This section finds, by PBEsol calculations in VASP, the strain along a shortest lattice vector under uniaxial stress at which the band gap of BiSbTeSe2 (single layer) comes within 0.01 eV of 0.61 eV. Calculations are available only at 0, +1, +2 and +4 %.

Run 1: 0 %, result 0.82 eV. Run 1 was placed at a boundary setting and returned a value above the target. All remaining candidates lie on one side of it. The next run, at +1 %, returned 0.78 eV. The target has not yet been reached in this direction. At +4 %, further on, the value is 0.61 eV. This meets the target within the tolerance. No further runs were made.

Complete list of runs, in order of execution:

| strain (%) | band gap (eV) |
|---|---|
| 0 | 0.82 |
| 1 | 0.78 |
| 4 | 0.61 |